Task: find the biaxial strain in the (100) plane that brings the in-plane stress of CuSbS2 (Pnma) to −2.963 GPa (tolerance 0.300 GPa). Method: r2SCAN, program: the unnamed code. The set of settings for which results can be obtained is limited to -2.4, -1.2, +1.2 and +2.4 %.

The search begins at +1.2 %, where the value is 1.183 GPa. The last result is too high, and more stretching needs more tensile stress. Accordingly, −2.4 % is tried next. It yields −3.016 GPa. With −3.016 GPa at −2.4 %, the condition is fulfilled after two runs.